**The band gap of Ga2S3 (R-3m) as a function of pressure: work so far**

Using r2SCAN+D3(BJ) in the unnamed code, we search for the pressure that brings the band gap of Ga2S3 (R-3m) to 0.527 eV, accepting any result within 0.030 eV. We can run the calculation at 0, 1.5, 3 and 6 GPa, but not at settings between these values.

At 3 GPa, the starting point, the result is 0.206 eV. Too low, and with one run we do not know in which direction to change the setting. The second run, at 6 GPa, gives 0.000 eV. A linear estimate from the two most recent runs gives about -1.7 GPa. The nearest available setting is 0 GPa, which yields 0.525 eV. The value is within the tolerance, and we stopped the search at this point, after three runs in total.